### Finding the thickness of a film with (100) faces that gives MgGeN2 (Pna2_1) a wanted surface energy

At which thickness of a film with (100) faces does the surface energy of MgGeN2 (Pna2_1) reach 1.568 J/m², within 0.001 J/m²? We answer this with SevenNet-0 calculations in SevenNet. Keep in mind that runs can be done at 5.5, 8.2, 11 and 13.7 Å and nowhere in between.

We start at 8.2 Å and get 1.553 J/m². The result lies below the target. A second run at 5.5 Å shows which way to go: it gives 1.464 J/m². The value moved the wrong way. On the other side, at 11 Å, it is 1.568 J/m². The result is within the tolerance, so no more runs are needed. The search took three runs.